The question is which of 12 films that contain oxygen has an electron affinity of 2.55 eV, to within 0.20 eV. The electron affinity is calculated for one candidate at a time with the unnamed plane-wave code at the HSEsol level. The crystal structures had previously been relaxed with PBE.

From earlier work, the band gap is available for each of the candidates, and is collected in the following table.

| candidate | crystal structure | film | band gap (eV) |
|---|---|---|---|
| TaVO5(100) | Pmn2_1 | 9.4 Å | 3.034 |
| HfTiO4(001) | P2/c | 5.1 Å | 4.579 |
| SnSiO4(010) | – | 10 Å, O at the surface | 2.684 |
| AgReO4(001) | I4_1/a | 11.6 Å | 3.853 |
| TiSiO4(100) | Cmmm | 15.7 Å | 2.406 |
| MgZn2O3(11-20) | P3m1 | 6.5 Å | 3.364 |
| MgZn2CdO4(110) | Amm2 | 7.7 Å | 1.947 |
| MgTiO3(0001) | R-3 | 4.7 Å | 3.418 |
| KLaHf2O6(100) | Imm2 | 5.9 Å | 4.768 |
| TiO2(110) | C2/m | 3.6 Å | 4.749 |
| AlInO3(11-20) | R3m | 6.6 Å | 3.001 |
| SiO2(100) | – | 8 Å, O at the surface | 6.444 |

In earlier results for films that contain oxygen, the band gaps and electron affinities have mostly moved in opposite directions, a larger band gap usually meaning a smaller electron affinity. The selection follows this pattern.

For KLaHf2O6(100), the first crystal calculated, the electron affinity is 1.54 eV. This is too low, so a crystal with a smaller band gap is taken next: AgReO4(001), whose band gap is 3.853 eV. It gives 4.83 eV. A linear estimate places the target at a band gap of about 4.487 eV, and the remaining candidate nearest to it is HfTiO4(001), whose band gap is 4.579 eV. Its result is 2.60 eV. The result agrees with the target of 2.55 eV to within the tolerance, so this crystal is the one required.